Using MACE-MPA-0 in MACE 0.3.16, we look for a crystal with a shear modulus of 81.93 GPa, within 3.00 GPa, among 13 crystals that contain palladium. The candidates are calculated one by one.

For each candidate, the formation energy is known from earlier calculations, as shown in the table.

```
candidate           formation energy (eV/atom)
Fe2Ni4PdPt (Pmm2)                      -0.1043
CoPdPt2Si2Ge2 (Pm)                     -0.5208
NiPdGe2 (P2_1/m)                       -0.3692
FePdSi2 (P2_1)                         -0.4245
Fe3PdPt (P4mm)                         -0.0927
Ti2PdPt (Pmm2)                         -0.7521
Ni5Pd (C2/m)                            0.0351
Li2Pd3Se8S (R-3m)                      -0.3059
GaInCu2Pd2 (P-6m2)                     -0.2904
Al6Au5Pd (C2/m)                        -0.3894
MnFe2CoPd8 (Pmm2)                      -0.1114
PrPd2Sb2 (I4/mmm)                      -0.7968
MnFeNi3Pd3 (P2/m)                      -0.1015
```

Among crystals that contain palladium, earlier results show the shear modulus mostly rising with the formation energy: a higher formation energy usually means a higher shear modulus. This guides the search.

1. For Fe3PdPt, our first candidate, the calculation gives 68.72 GPa.
2. The result is below the target. We therefore pick a crystal with a higher formation energy, Ni5Pd (0.0351 eV/atom), and get 83.69 GPa.

The result is within the tolerance, and this crystal is the one the search was after.